I wanted to know at which biaxial strain in the (001) plane the volume per atom of HfPtSi (Pnma) would come to 16.269 Å³, within 0.040 Å³. This was worked out with PET-MAD-S 1.6 calculations in UPET. Because runs were possible at 0, +1.2, +2.4 and +3.6 % only, the search was restricted to this set of settings.

At +3.6 %, the first calculation gave 16.740 Å³. At this point the value was too high. From physics, stretching a crystal usually gives it more volume. Following this, +2.4 % was run next and gave 16.492 Å³.

A linear estimate based on the last two runs gave about +1.3 %. The run at the nearest available setting, +1.2 %, gave 16.243 Å³. This met the target of 16.269 Å³ within the tolerance, so the search was complete.